### Finding the pressure that gives Zr3Al3C5 (P6_3/mmc) the wanted volume per atom

At which pressure does the volume per atom of Zr3Al3C5 (P6_3/mmc) reach 12.06 Å³, within 0.02 Å³? I ran PET-OMat-S calculations in UPET to find out. Calculations were possible at 0, 1.5, 3, 4.5 and 6 GPa, and at no other settings.

Run 1 at 4.5 GPa comes out at 12.01 Å³. Pressure lowers the volume per atom. Given that the value is too low, 1.5 GPa is the sensible next setting, and it gives 12.19 Å³. A linear estimate gives about 3.7 GPa. The closest available setting is 3 GPa, with 12.10 Å³. Between 3 GPa and 4.5 GPa there is no other setting, and the target of 12.06 Å³ sits between their results. Neither is within the tolerance. The nearer one is 3 GPa, giving 12.10 Å³. Drawing a straight line between the two gives about 3.7 GPa for the target.